For Si3Ge3N8 (Pm), the biaxial strain in the (100) plane giving a band gap of 2.78 eV, within 0.04 eV, is located through PW91 calculations in SIESTA. The calculations used structures previously relaxed with PBE. The available settings are limited to 0, +1, +2 and +3 %. No other values can be run.

A first calculation at 0 % yields 3.04 eV. The first run already used a setting at the end of the range, and its value came out too high. That leaves only the settings on one side of it, so the next run uses +1 %. It gives 2.88 eV. A straight line through the last two runs reaches the target near +1.6 %. The nearest available setting, +2 %, gives 2.69 eV. Look at +1 % and +2 %. No other setting lies between them. The target of 2.78 eV falls between their results. But both results miss the tolerance. So the search ends with +2 % as the closest, at 2.69 eV. Drawing a straight line between the two results gives about +1.5 %.